HfSeS (P2_1/m): the share of Se replaced by Te required for a prescribed density

We sought the share of Se replaced by Te at which the density of HfSeS (P2_1/m) reaches 7.044 g/cm³, within 0.008 g/cm³, using PBE+D3(BJ) calculations in VASP. Runs can be carried out only at 0, 25, 50, 75 and 100 %, with no intermediate settings.

The first run, at 100 %, gives 7.139 g/cm³. With the first run placed at one end of the range of settings and its result too high, all remaining candidates lie on a single side. Among them, 75 % comes next, and it gives 7.062 g/cm³.

This moves toward the target without reaching it, and the next run, further on at 50 %, yields 7.042 g/cm³. The value is within the tolerance, which ends the search. An exact value of 7.044 g/cm³ would correspond, by interpolation, to about 52.5 %.

A full record of these runs, arranged in the order in which they were performed, is given in the table that follows.

```
share replaced (%)  density (g/cm³)
100                           7.139
75                            7.062
50                            7.042
```